Among 14 crystals of space group P4/mmm, the crystal with a maximum zone-centre phonon frequency without LO shift of 241.87 cm⁻¹, within 30.00 cm⁻¹, was searched for by calculating candidates individually with SevenNet-l3i5 in SevenNet 0.13.0.

Values of mean nearest-neighbour distance for each candidate, taken from earlier calculations, are listed below.

| candidate | mean nearest-neighbour distance (Å) |
|---|---|
| Ba2YNbO6 | 2.2482 |
| TiZn2SiO6 | 1.9439 |
| Sc2ZnSi | 2.8398 |
| CuPd2Sn | 2.7929 |
| Co2NiRuSi8 | 2.3325 |
| ZrHfSi2 | 2.6929 |
| InAgSe | 2.8359 |
| KLaZr2O6 | 2.2504 |
| NbV3 | 2.6785 |
| Ti3SnPb2O9 | 2.1443 |
| Ti2InS4I | 2.4954 |
| Ca2NiCuO6 | 2.0501 |
| TaIn6Mo | 2.9394 |
| LuAl2GaO6 | 1.9764 |

Earlier data for crystals of space group P4/mmm suggest that the mean nearest-neighbour distance and the maximum zone-centre phonon frequency without LO shift vary in opposite directions: where the mean nearest-neighbour distance is larger, the maximum zone-centre phonon frequency without LO shift is mostly lower. The choice of candidates followed this pattern.

The first candidate, ZrHfSi2, gave a maximum zone-centre phonon frequency without LO shift of 373.22 cm⁻¹.

The result lies above the target. The next candidate, Sc2ZnSi, has a larger mean nearest-neighbour distance (2.8398 Å) and gave 255.34 cm⁻¹.

As the value lies within the tolerance, this is the crystal sought, found after two runs.